Finding the biaxial strain in the (0001) plane that gives Ti2TeSe3 (P3m1) a target strain normal to the plane

For Ti2TeSe3 (P3m1), we search for the biaxial strain in the (0001) plane that gives a strain normal to the plane of 0.6 % within 0.1 %, using LDA in CP2K. For this question, the data set offers runs at -1, -0.5, +0.5 and +1 % and nowhere else.

We start at -1 % and obtain 1.1 %.

The value so far is too high. Since a crystal that is stretched in a plane usually gets thinner across it, the search moves to +0.5 %, which gives -0.5 %.

A straight line through the last two runs reaches the target at about -0.53 %. The nearest available setting is -0.5 %, which gives 0.6 %.

That matches the target of 0.6 % within the tolerance, and the search ends after three runs.

Here, in chronological order, are all the runs covered above.

| strain (%) | normal strain (%) |
|---|---|
| -1 | 1.1 |
| 0.5 | -0.5 |
| -0.5 | 0.6 |